We sought the pressure at which the density of Zn2AsI (P-6m2) reaches 6.567 g/cm³ within 0.010 g/cm³, using PBEsol calculations in VASP. Calculations are available only at the following settings: 0, 0.5, 1 and 2 GPa.

We began at 0.5 GPa, which yields 6.411 g/cm³.

It is known that pressure raises the density. As the value so far was too low, the search moved to 2 GPa, where the result was 6.573 g/cm³. This lies within the tolerance of the target value, and the search therefore stops here.